For TaWMo3 (Cm), the density should come to 13.576 g/cm³, within 0.020 g/cm³. Calculations with r2SCAN in VASP 6.6.1 determine the biaxial strain in the (001) plane needed. Calculations are available only at the following settings: -3.6, -2.4, -1.2 and 0 %.

At 0 %, the result is 13.420 g/cm³. So far the result is too low. It is known that stretching a crystal usually lowers its density. The search therefore continues with −1.2 % and obtains 13.564 g/cm³. This lies within the tolerance of the target, so the search ends after two runs.